This memo covers a search through 11 crystals that contain platinum for a transverse speed of sound of 1.93 km/s, with a tolerance of 0.03 km/s. I run PBEsol calculations in VASP on one candidate at a time.

The table below lists the volume per atom of each candidate from earlier calculations.

```
candidate       structure  volume per atom (Å³)
Pd2PtTe6              R-3                24.037
PdPt3Te7Se             P1                23.184
PdPt3Te3Se5            R3                20.939
GaPt7               Fm-3m                14.888
SrPtTeO6             P312                14.195
LiIn2Pt           Heusler                17.252
LaPtSb              P-6m2                24.660
PtSb            rock salt                20.443
LaPtSb       half-Heusler                25.776
FePt2Mo            P4/mmm                14.154
AlCuPt               Imm2                13.377
```

Earlier results for crystals that contain platinum show that those with a larger volume per atom mostly have a lower transverse speed of sound. This relation guides the choice among the candidates.

Starting with AlCuPt, I obtain a transverse speed of sound of 2.36 km/s.

Above the target, so next comes LiIn2Pt, whose volume per atom is larger at 17.252 Å³. It gives 1.84 km/s.

Since the result is below the target, I picked a crystal with a smaller volume per atom: GaPt7, at 14.888 Å³. It gives 1.90 km/s.

That matches the target of 1.93 km/s, and the search ends after three runs.